We look among 10 zinc-doped crystals that contain aluminium for one with a substitution energy of −0.20 eV, within 0.03 eV. The substitution energy is calculated for one candidate at a time, with PET-MAD-S 1.6 in UPET.

Known values of change in volume per atom from earlier calculations:

```json
[
  {"candidate": "Al2Cu", "crystal structure": "P2/m", "defect": "Zn-doped, cell of 36 atoms", "change in volume (%)": -0.28},
  {"candidate": "Ti5Al2C3", "crystal structure": "R-3m", "defect": "Zn-doped, cell of 40 atoms", "change in volume (%)": -0.08},
  {"candidate": "Al2SbAs", "crystal structure": "R3m", "defect": "Zn-doped, cell of 28 atoms", "change in volume (%)": -0.33},
  {"candidate": "Li5Al4", "crystal structure": "C2/m", "defect": "Zn-doped, cell of 72 atoms", "change in volume (%)": -0.35},
  {"candidate": "GaAlAs2", "crystal structure": "Cm", "defect": "Zn-doped, cell of 36 atoms", "change in volume (%)": -0.25},
  {"candidate": "TiAl6Pt2", "crystal structure": "I4/mmm", "defect": "Zn-doped, cell of 36 atoms", "change in volume (%)": -0.18},
  {"candidate": "ScAl2GaS6", "crystal structure": "R3", "defect": "Zn-doped, cell of 30 atoms", "change in volume (%)": 0.48},
  {"candidate": "ScAlAs2", "crystal structure": "R-3m", "defect": "Zn-doped, cell of 28 atoms", "change in volume (%)": -0.04},
  {"candidate": "NbAl3", "crystal structure": "I4/mmm", "defect": "Zn-doped, cell of 36 atoms", "change in volume (%)": -0.29},
  {"candidate": "YAl3", "crystal structure": "Cu3Au type", "defect": "Zn-doped, cell of 32 atoms", "change in volume (%)": -0.17}
]
```

This trend holds for zinc-doped crystals that contain aluminium in earlier results: a larger change in volume per atom mostly means a higher substitution energy. It guides the next choice.

First, Zn-doped ScAlAs2: the substitution energy is 0.90 eV. This is too high, so a crystal with a smaller change in volume per atom is next: Zn-doped Li5Al4, with −0.35 %. It gives −0.18 eV. It meets the target within the tolerance. The search ends after two runs.